The aim is to identify one of 13 crystals that contain scandium with a band gap of 2.656 eV, accurate to 0.100 eV, and PW91 calculations in GPAW 26.7.0 are carried out candidate by candidate. The crystal structures used here had previously been relaxed with r2SCAN.

The table below gives the mean atomic mass of each candidate, which is known beforehand.

```
candidate,structure,mean atomic mass (u)
ScInO3,R32,42
Y2ScInN4,Cm,49
KScPb2S6,Amm2,69
Y3Sc3AlN7,Cm,38
KScPb2Se6,Amm2,97
Sc3AlIn3N7,Cm,43
ScAuGe,P6_3mc,105
ScCdGe,P6_3mc,77
ScTaPb2O6,P4/mmm,74
ScAlN2,Cm,25
Sc3Al2BN6,P3m1,24
KScPb2O6,Amm2,59
ScNbO4,P-4m2,34
```

The choice of candidates was guided by earlier results for crystals that contain scandium, in which a higher mean atomic mass is mostly accompanied by a smaller band gap.

1. Beginning with ScCdGe, one obtains a band gap of 0.000 eV.
2. As the result falls short of the target, the search turns to a crystal with a lower mean atomic mass, namely Sc3Al2BN6 (24 u), and obtains 2.681 eV.

This crystal is therefore the one that was sought, and the search ended there.